## Mg4SiGeO8 (P3m1): determination of the strain along [0001] under uniaxial stress that yields a target uniaxial stress

This section describes a search for the strain along [0001] under uniaxial stress that brings the uniaxial stress of Mg4SiGeO8 (P3m1) to 4.8 GPa, with a tolerance of 0.5 GPa. All runs use r2SCAN in VASP. Runs are possible at the following settings only: -1.6, -0.8, +0.8 and +1.6 %.

At -0.8 %, a value of -2.6 GPa is obtained in the first run. The next setting is +1.6 %, since the value so far is too low and more stretching needs more tensile stress. The run with +1.6 % returns 5.1 GPa. The search therefore ends, the target of 4.8 GPa having been reached within the tolerance after two runs. The setting at which exactly 4.8 GPa would be reached is estimated at about +1.506 % by interpolating between the runs.